### The strain along [100] under uniaxial stress at which TiS3 (P2_1/m) reaches a target effective hole mass

This section looks at the effective hole mass of TiS3 (P2_1/m). We look for the strain along [100] under uniaxial stress where it equals 0.736 mₑ, within 0.007 mₑ. All runs use r2SCAN+rVV10 in the unnamed plane-wave code. Only the following settings are possible for the runs: -2.4, -1.2, 0 and +1.2 %.

The first run is at 0 %. It gives 0.690 mₑ. The value is too low. With only one run, we do not know which direction helps. We try −2.4 % next and get 0.785 mₑ.

A straight line through the last two runs reaches the target at about −1.2 %. The nearest setting we can use is −1.2 %. It gives 0.734 mₑ. So the target of 0.736 mₑ is met within the tolerance. It took three runs.